The task: among 15 crystals that contain lanthanum, find a crystal with a formation energy of -2.84 eV/atom, within 0.10 eV/atom. VASP 6.6.1 with PBEsol calculates one candidate after another. For each candidate, the mean nearest-neighbour distance is already known from earlier calculations:

\begin{tabular}{lr}
\hline
candidate & mean nearest-neighbour distance (Å) \\
\hline
LaCuPt4 (Cmmm) & 2.6796 \\
LaTiTeO2 (P4/mmm) & 2.3588 \\
LaYTe2O2 (Aea2) & 2.4922 \\
La2Zn6Ge3 (P-62m) & 2.6239 \\
La2Y2O (P4/mmm) & 2.6454 \\
Ba2LaRuO6 (C2/m) & 2.1441 \\
La2MgSnO6 (P4/mmm) & 2.1191 \\
La2NiGeO6 (P4/mmm) & 2.0288 \\
LaEuMn2O6 (P4/mmm) & 2.0614 \\
LaCuTeO (P4/nmm) & 2.5012 \\
LaGdO3 (P3m1) & 2.3350 \\
LaCeH6 (R-3m) & 2.3176 \\
La4NiCuO8 (Cmmm) & 2.1716 \\
La2ScTiO6 (R-3) & 2.0889 \\
La2Si2O7 (P2\_1/m) & 1.7624 \\
\hline
\end{tabular}

To choose among the candidates, the search uses what earlier results show for crystals that contain lanthanum, namely that a larger mean nearest-neighbour distance mostly comes with a higher formation energy.

A first calculation for LaTiTeO2 yields -1.90 eV/atom. Too high, so we pick a crystal with a smaller mean nearest-neighbour distance, namely La2MgSnO6 at 2.1191 Å. It yields -2.77 eV/atom. This value meets the target of -2.84 eV/atom, so the search has found its crystal.